Target: a uniaxial stress of 6.411 GPa for Si2GeN4 (P2_1/m), tolerance 0.700 GPa. Variable: strain along [010] under uniaxial stress. Calculations: PBEsol in VASP 6.6.1. The accessible settings are limited to -1.6, -0.8, +0.8 and +1.6 %.

Run 1 at -1.6 %: -7.510 GPa. Value so far: too low. Known behaviour: more stretching needs more tensile stress. Next setting: -0.8 %, result -3.701 GPa. By a linear estimate, the target lies at about +1.32 %. Running at the nearest available setting, +1.6 %, gives 6.879 GPa. This is within tolerance of the target, and the search ends.

The runs are summarized below in the sequence in which they were carried out.

| strain (%) | uniaxial stress (GPa) |
|---|---|
| -1.6 | -7.510 |
| -0.8 | -3.701 |
| 1.6 | 6.879 |